Question: which of 9 crystals of space group I4/mmm that contain germanium has a linear thermal expansion coefficient at 300 K of 9.85 ×10⁻⁶/K, within 0.40 ×10⁻⁶/K? The linear thermal expansion coefficient at 300 K is calculated with PET-OMAD-S in UPET, one candidate at a time.

From earlier calculations, the candidates have the following Debye temperatures:

\begin{tabular}{lr}
\hline
candidate & elastic Debye temperature (K) \\
\hline
CaPd2Ge2 & 255.51 \\
MoGe2 & 500.68 \\
CaCo2Ge2 & 412.94 \\
SrCd2Ge2 & 190.91 \\
SrAg2Ge2 & 259.42 \\
CaRh2Ge2 & 340.68 \\
YRu2Ge2 & 334.05 \\
CaNi2Ge2 & 323.60 \\
CaRu2Ge2 & 338.61 \\
\hline
\end{tabular}

Guide: among crystals of space group I4/mmm that contain germanium, earlier results link a higher Debye temperature with a smaller linear thermal expansion coefficient at 300 K in most cases.

First candidate: CaPd2Ge2, with 16.56 ×10⁻⁶/K. To lower the result, the next crystal has a higher Debye temperature: CaRh2Ge2, 340.68 K, giving 10.72 ×10⁻⁶/K. The result is above the target. A higher Debye temperature is needed, so CaCo2Ge2 (412.94 K) comes next and gives 11.41 ×10⁻⁶/K. CaCo2Ge2 does not follow the guide, as its result moved away from the target. So more than Debye temperature matters, and the search continues. Since the value is too high, the next candidate has a higher Debye temperature: MoGe2, with 500.68 K. Result: 9.90 ×10⁻⁶/K. The search is over: this is the crystal sought. Total: four runs.